At which share of O replaced by S does the volume per atom of BPO4 (I-4) reach 16.83 Å³, within 0.40 Å³? Calculations with PBEsol in VASP are used to find out. Runs can be performed at 0, 25, 50, 75 and 100 % and at no other settings.

A first calculation at 100 % yields 18.50 Å³. A value too high at the extreme setting leaves settings on one side only. Of these, 75 % comes next. Its result is 16.77 Å³. This meets the tolerance. The search is complete.